### Locating the strain along [0001] under uniaxial stress that yields a desired density for BaTiO3 (R3m)

The aim is a density of 5.74 g/cm³ (tolerance 0.02 g/cm³) for BaTiO3 (R3m), to be reached by varying the strain along [0001] under uniaxial stress. Calculations use PBE in SIESTA. Only the settings -3, -1.5, 0, +1.5 and +3 % are admissible for the calculations.

The first run, at 0 %, gives 5.77 g/cm³. +3 % is chosen next because the value is too high and stretching a crystal usually lowers its density. This run gives 5.62 g/cm³. Since the results at 0 % and +3 % bracket the target, we run at +1.5 %, between them, and obtain 5.69 g/cm³. Between the neighbouring settings 0 % and +1.5 %, the results enclose the target of 5.74 g/cm³ without either falling inside the tolerance. The best available value is 5.77 g/cm³, obtained with 0 %. Interpolating linearly, the target would be reached at about +0.6 %.